For AlCuAgPt (Pmmm), the question is which strain along [010] under uniaxial stress brings the transverse strain to -0.74 %, within 0.08 %. This is answered by calculations with r2SCAN in VASP. Runs are limited to -1.6, -0.8, +0.8 and +1.6 %, and no intermediate settings are available.

The initial calculation at +0.8 % yields -0.37 %.

Physically, a crystal that is stretched in one direction usually shrinks across it. As the value so far is too high, the next run was made with +1.6 %, which yields -0.69 %. This agrees with the target of -0.74 % within the tolerance, and the search ends after two runs.